The pressure is to be found at which CsGaSeO (Pmm2) has a volume per atom of 23.928 Å³, within 0.100 Å³. Calculations are done with PBEsol in VASP. Calculations are possible at 0, 1, 2 and 4 GPa and at no other setting.

First, 0 GPa is tried, giving 24.968 Å³. The value so far is too high. Since pressure lowers the volume per atom, 2 GPa was run next. It gave 23.882 Å³. This is close enough to the target. The search was completed in two runs.